The question was what pressure brings the density of InTe (rock salt) to 7.29 g/cm³, give or take 0.04 g/cm³. I searched for the answer with PBE+D3 in GPAW. I can't choose the setting freely. The runs can be done at 0, 1.5, 3, 4.5 and 6 GPa and at no other values.

The first calculation was at 1.5 GPa. It came out at 6.91 g/cm³. The value so far was too low. Since pressure raises the density, I knew which side to go to, and the next run at 4.5 GPa gave 7.28 g/cm³. This meets the target of 7.29 g/cm³ within the tolerance, and I ended the search after two runs.